It was to be found which of 9 crystals that contain zinc reaches a formation energy of -1.124 eV/atom, within 0.040 eV/atom. For this, the candidates were calculated one at a time with r2SCAN+rVV10, using VASP 6.6.1.

For each candidate the mean nearest-neighbour distance was known beforehand from earlier calculations, as shown in the following table.

| candidate | structure | mean nearest-neighbour distance (Å) |
|---|---|---|
| ZnSnTeSe | P-6m2 | 2.65 |
| ZnSe | P4/nmm | 2.51 |
| ZnSe | NiAs type | 2.66 |
| LiZnAs | half-Heusler | 2.55 |
| ZnBeS2 | P3m1 | 2.16 |
| Zn2GeSn3O6 | P4mm | 2.09 |
| LaZn | CsCl type | 3.23 |
| ZnCdSnO3 | P4mm | 2.13 |
| ZnO | P4_2/mnm | 1.94 |

In the search, use was made of earlier results for crystals that contain zinc, which show that a higher formation energy is mostly found together with a larger mean nearest-neighbour distance. The first candidate taken was ZnSe (P4/nmm), and its formation energy came out as -0.633 eV/atom. To bring the result down, ZnCdSnO3 was taken next, as its mean nearest-neighbour distance of 2.13 Å is smaller. It gave -1.128 eV/atom. This agrees with the target of -1.124 eV/atom within the tolerance, and the search was concluded with this crystal. In total, two runs were made.